Selecting from sheets that contain sulfur by electron affinity

Problem: which of the 14 sheets that contain sulfur has an electron affinity of 5.1 eV, to within 0.1 eV? The electron affinity is calculated with LDA in GPAW, one candidate at a time. The geometries used here come from relaxations with PBEsol. Earlier calculations give the band gap of each candidate, listed below.

| candidate | band gap (eV) |
|---|---|
| As2Se2S | 1.613 |
| GeSnSb4S8 | 0.466 |
| ZrTiSeS2O3 | 0.410 |
| Sn3SO6 | 2.180 |
| MoS2 | 1.808 |
| Sb2S3 | 1.063 |
| GeSnSe2S2 | 0.403 |
| WS2 | 1.929 |
| BiSb3Te4S2 | 0.693 |
| ZrHfS4 | 0.984 |
| MnBi2S4 | 0.572 |
| MoSeS | 1.589 |
| SnPHS3 | 2.023 |
| ZrSeS | 0.452 |

In earlier results for sheets that contain sulfur, the band gap and electron affinity mostly move in opposite directions, a larger band gap going with a smaller electron affinity. This shapes the choice.

The first candidate is Sb2S3. Its electron affinity comes out at 4.5 eV.

Too low, so GeSnSb4S8 is tried next, with its smaller band gap of 0.466 eV. Result: 5.1 eV.

The result agrees with the target of 5.1 eV within the tolerance, so this is the crystal sought.